Among 15 crystals of two elements, we look for an effective hole mass of 1.267 mₑ within 0.090 mₑ, running r2SCAN+D3(BJ) calculations in GPAW for one candidate at a time.

The table shows the band gap of every candidate, taken from earlier calculations.

| candidate | structure | band gap (eV) |
|---|---|---|
| BaO | P4/nmm | 3.920 |
| AlSe | C2/m | 1.562 |
| PbI2 | P6_3mc | 2.642 |
| GaSe | C2/m | 1.072 |
| BeCl2 | Ibam | 7.041 |
| GaSe | P6_3mc | 1.471 |
| As2Se3 | Pnma | 0.887 |
| BiI3 | R-3 | 2.742 |
| SiBr4 | P2_1/c | 4.658 |
| Li2O | antifluorite | 5.756 |
| SO2 | Aea2 | 2.845 |
| Si3N4 | P6_3/m | 5.027 |
| MgCl2 | CdI2 type | 6.422 |
| HgS | P3_221 | 1.566 |
| KI | rock salt | 4.681 |

For crystals of two elements, earlier results show that the effective hole mass mostly rises with the band gap, with a larger band gap giving a larger effective hole mass. This steers the search. Our first calculation, for AlSe, yields an effective hole mass of 0.462 mₑ. We are below the target and move to a larger band gap: BaO, at 3.920 eV, yields 1.719 mₑ. A linear estimate from the last two results suggests a band gap of roughly 3.072 eV. The closest remaining candidate is SO2, with 2.845 eV, whose calculation yielded 1.884 mₑ. This time the rule of thumb fails: SO2 moves the result away from the target. We keep in mind that band gap is not all that counts and go on. We are above the target and move to a smaller band gap: HgS, at 1.566 eV, yields 1.140 mₑ. To bring the value up, we take PbI2, a crystal with a larger band gap of 2.642 eV. The result is 1.029 mₑ. For PbI2, the value moves the wrong way despite its band gap. So band gap is not the only factor, and the search continues. To bring the value up, we take BiI3, a crystal with a larger band gap of 2.742 eV. The result is 1.246 mₑ. This crystal is the one the search looks for, so it ends here.